## Search over shear strain between [001] and [100] for a target mean nearest-neighbour distance in NiPt (P4/mmm)

At which shear strain between [001] and [100] does the mean nearest-neighbour distance of NiPt (P4/mmm) come to 2.5950 Å, to within 0.0020 Å? Calculations with MEAM in LAMMPS 22 Jul 2025 are used to answer this. Calculations are available only at the following settings: 0, +1.5, +3 and +4.5 %.

The initial setting is 0 %, and the corresponding result is 2.6216 Å. At the extreme setting used first, the value was too high. This leaves only the settings on one side to be tried. The run at +1.5 % gives 2.6077 Å. From the last two runs, a linear estimate puts the target at about +2.9 %. Of the settings available, +3 % lies closest, and there the result is 2.5939 Å. The result is within the tolerance, so no further run is needed. In total, three runs were made.

For reference, all runs are summarised below in chronological order.

\begin{tabular}{lr}
\hline
strain (\%) & mean nearest-neighbour distance (Å) \\
\hline
0 & 2.6216 \\
1.5 & 2.6077 \\
3 & 2.5939 \\
\hline
\end{tabular}